My question here is simple: what biaxial strain in the (001) plane brings the density of Zr2HfTiN4 (Pmm2) to 8.833 g/cm³, give or take 0.030 g/cm³? To find out, I ran PBEsol calculations in VASP. Only the following settings could be computed: -3, -1.5, 0, +1.5 and +3 %.

I began with 0 %, which gives 8.671 g/cm³. So far the value was too low. It is well established that stretching a crystal usually lowers its density, so the next setting to try was −1.5 %, and it gave 8.843 g/cm³. That is close enough to the target of 8.833 g/cm³, so the search ends after two runs.